This search targets a volume per atom of 14.76 Å³ (within 0.05 Å³) for Mn3Pt2W3 (P-6m2), varying the biaxial strain in the (11-20) plane. All runs use PET-OMat-S in UPET 0.3.1. Runs can be performed at -3, -1.5, 0, +1.5 and +3 %, but not at any intermediate setting.

A first run at 0 % gives 13.98 Å³.

The result so far is too low. Since stretching a crystal usually gives it more volume, we move to +3 %, which gives 14.75 Å³. The result falls within the tolerance, and no further runs are needed.